Calculations with PBE in VASP are carried out on 11 films with (010) faces, one at a time, to find one with an ionisation energy of 5.581 eV, within 0.050 eV. For all candidates, the mean nearest-neighbour distance has already been calculated. The values are collected below.

| candidate | crystal structure | film | mean nearest-neighbour distance (Å) |
|---|---|---|---|
| Si2GeN4(010) | P2_1/m | 4.5 Å | 1.706 |
| Sb4Te3S3(010) | C2/m | 6.1 Å | 2.608 |
| Al5GaAs4P2(010) | Cm | 6.0 Å | 2.402 |
| Sb4Te3Se3(010) | C2/m | 8.3 Å | 2.690 |
| NaAlO2(010) | Pna2_1 | 3.5 Å | 1.839 |
| RbAlO2(010) | Pna2_1 | 11.9 Å | 2.028 |
| NaLiCl2O8(010) | Amm2 | 6.8 Å | 1.576 |
| GaIn3Sb4(010) | Cm | 9.3 Å | 2.778 |
| InSb3Te4Se2(010) | Cm | 4.2 Å | 2.685 |
| Sn2Sb2Se5(010) | Cm | 5.9 Å | 2.656 |
| Al4AsP3(010) | Cm | 9.8 Å | 2.368 |

Among films with (010) faces, a larger mean nearest-neighbour distance has mostly been found together with a lower ionisation energy in earlier results, and the search is directed accordingly.

Starting with Sn2Sb2Se5(010), the result obtained is 4.798 eV. Since the result falls short of the target, the next candidate should have a smaller mean nearest-neighbour distance. Al4AsP3(010), at 2.368 Å, is selected and yields 5.597 eV. The value agrees with the target of 5.581 eV within the tolerance, so this crystal is the one being looked for.